Calculations with PBE in SIESTA 5.4.2 are used to answer one question: at which pressure does BaSrCd4As4 (P-3m1) reach a minimum direct gap of 0.223 eV, within 0.006 eV? These results rest on structures relaxed with r2SCAN, which is another method than the one used here. The choice is restricted. Runs are possible at 0, 0.5, 1 and 2 GPa, and not at values in between.

We start at 1 GPa. The result is 0.278 eV. Too high. Since one run gives no direction, the next run is at 2 GPa, and it yields 0.332 eV. Drawing a straight line through the last two results, we expect the target near -0.02 GPa. We run at 0 GPa, the closest setting available, and obtain 0.220 eV. This meets the target of 0.223 eV within the tolerance. The search took three runs.